### Search for the thickness of a film with (110) faces that sets the density of states near the Fermi level of MgNi2Sn (Heusler)

At what thickness of a film with (110) faces does the density of states near the Fermi level of MgNi2Sn (Heusler) reach 0.571 states/eV per atom, within 0.004 states/eV per atom? Calculations with r2SCAN in the unnamed plane-wave code are used to answer this. Calculations are available only at 6.5, 8.6, 10.8 and 12.9 Å.

The search begins at 12.9 Å, with a result of 0.487 states/eV per atom.
The first run sat at the limit of the available settings and fell short of the target. The next run, with 10.8 Å, gives 0.530 states/eV per atom.
The last step went in the right direction but not far enough, so the next run is at 8.6 Å. It gives 0.532 states/eV per atom.
This step was in the right direction but too short. Continuing to 6.5 Å gives 0.570 states/eV per atom.
The result lies within the tolerance, so the search stops here.